Our question: among 10 crystals that contain thallium, which one has a bulk modulus of 22 GPa, to within 2 GPa? Each candidate is calculated separately with PET-MAD-S 1.6 in UPET 0.3.1.

Here is the formation energy for each candidate, as found in earlier calculations.

| candidate | structure | formation energy (eV/atom) |
|---|---|---|
| Tl4C3 | R-3m | 1.490 |
| InTl3C3 | P-6m2 | 1.405 |
| InTlN2 | P3m1 | 0.359 |
| Li2AlTl | Heusler | -0.144 |
| Li3TlTe2Se | P4/mmm | -0.677 |
| CsTlCl2 | P-3m1 | -1.703 |
| ZnTlGe | P6_3mc | 0.176 |
| Ga2Tl2SeS3 | Pm | -0.450 |
| Mg10GaTl | C2 | -0.022 |
| CsTiTlBr6 | P3m1 | -1.608 |

When we look at earlier results for crystals that contain thallium, a higher formation energy tends to go with a higher bulk modulus. That gives us a sensible way to choose. To begin, we take Tl4C3, which gives 69 GPa. We are above the target, so we go to Li2AlTl, whose formation energy of -0.144 eV/atom is lower. This gives 36 GPa. A linear estimate from the last two results suggests a formation energy of about -0.837 eV/atom. Among the crystals still left, Li3TlTe2Se is nearest, at -0.677 eV/atom. Its result is 30 GPa. From a linear estimate through the last two points, the target lay near a formation energy of -1.388 eV/atom. The nearest candidate left was CsTiTlBr6, with -1.608 eV/atom. Its result was 11 GPa. The search is now finished, and it has not found the crystal we were after. From the rule behind the search and the values computed so far, the formation energy should fall between -1.608 eV/atom and -0.677 eV/atom. Checking the remaining candidates shows that none of them is in this range. The nearest result came from Li3TlTe2Se, at 30 GPa.